The question is at which strain along [0001] under uniaxial stress the Fermi velocity of TiMoC2 (R-3m) reaches 5.261 ×10⁵ m/s, within 0.010 ×10⁵ m/s. I answered it with PBE calculations in VASP. For this one, runs can be done at -1.2, 0, +1.2 and +2.4 % and nowhere in between.

The first run, at 0 %, gives 5.211 ×10⁵ m/s. This falls short of the target. To find out which way to move, the next run is at +1.2 %, and it comes out at 5.135 ×10⁵ m/s. The linear estimate through the last two runs is about -0.8 %. Running the nearest setting, -1.2 %, gives 5.254 ×10⁵ m/s. The result is within the tolerance around the target, which ends the search after three runs.